At which biaxial strain in the (001) plane does the density of W4Se3S5 (Pm) reach 8.80 g/cm³, within 0.01 g/cm³? We answer this with calculations using GFN1-xTB in tblite. Runs are available at -1, -0.5, 0, +0.5 and +1 % and at no other settings.

The first run, at 0 %, gives 8.88 g/cm³. It helps to recall that stretching a crystal usually lowers its density. With the value too high, this points us toward +0.5 %, which gives 8.80 g/cm³. This is within the tolerance of the target, so the search ends here after two runs.